The target is a minimum direct gap of 1.55 eV ± 0.01 eV for Al4SbAs2P (Pm). The biaxial strain in the (010) plane is varied, and each setting is evaluated with HSE06@PBE in GPAW 26.7.0. These calculations start from structures relaxed with a different method, PBEsol. The runs are restricted to the settings -2.25, -1.5, -0.75 and 0 %.

The search was started at 0 %, where a value of 1.61 eV was obtained. A value that was too high was obtained with the first run, which used an extreme setting. Settings on one side only are left to be tried. -0.75 % was run next and yielded 1.55 eV. With this result inside the tolerance, the search was concluded after two runs.